Finding the share of Mn replaced by Zn that gives MnS (rock salt) a chosen lattice parameter a

The share of Mn replaced by Zn is varied for MnS (rock salt). The aim is a lattice parameter a of 4.969 Å, with a tolerance of 0.004 Å. The unnamed code computes each run with LDA. Only the following settings can be computed: 0, 25, 50, 75 and 100 %.

The search begins at 50 %. This gives 4.918 Å. This is too low. One run does not show which way to go. A second run at 100 % gives 4.967 Å. That lies within the tolerance. The search took two runs.